Using PBEsol in Quantum ESPRESSO, the biaxial strain in the (11-20) plane is varied until the density of CoPtO2 (R-3m) lies within 0.02 g/cm³ of 11.88 g/cm³. Runs are possible at -0.75, 0, +0.75 and +1.5 % only, so the answer has to be one of these settings.

A first run is made at 0 % and gives 11.79 g/cm³.
The value so far is too low. Since stretching a crystal usually lowers its density, the next setting is -0.75 %, which gives 11.89 g/cm³.
The run at -0.75 % gives 11.89 g/cm³, which meets the target of 11.88 g/cm³, after two runs in all.
Between the runs, an interpolation places the setting for exactly 11.88 g/cm³ near -0.675 %.